### Screening crystals of space group P6_3/mmc for a given mean nearest-neighbour distance

The task is to pick out, from 8 crystals of space group P6_3/mmc, a crystal whose mean nearest-neighbour distance is 2.1409 Å within 0.0300 Å. Candidates are run one after another with r2SCAN in VASP 6.6.1. The mean atomic mass of each candidate is already known:

```
candidate  mean atomic mass (u)
PdCN2                     36.61
Cs3Sb                    130.12
LiAuSn                   107.54
Ni2AuSn3                 111.75
TaCo2                     99.61
NaB                       16.90
BaPtS3                    85.72
Ti2Ga                     55.15
```

Earlier results for crystals of space group P6_3/mmc show that those with a higher mean atomic mass mostly have a larger mean nearest-neighbour distance. Used this to choose the next candidate.

Started with Ti2Ga. Its mean nearest-neighbour distance comes out at 2.6422 Å. Going to a lower mean atomic mass because the value is too high: NaB, mean atomic mass 16.90 u, result 2.1410 Å. This crystal meets the target of 2.1409 Å. Search ended after two runs.